Pressure needed for a given minimum optical phonon frequency in FeSi (P2_13)

Goal: find the pressure at which the minimum optical phonon frequency of FeSi (P2_13) reaches 220 cm⁻¹, within 1 cm⁻¹. Calculations with PBEsol in VASP. The available settings are 0, 4, 8 and 12 GPa, and no others can be run.

The starting run, at 0 GPa, yields 213 cm⁻¹. Starting at an end of the range gave a value that was too low. That leaves settings on one side only. The next run uses 8 GPa and gives 220 cm⁻¹. This is within tolerance of the target, so the search ends.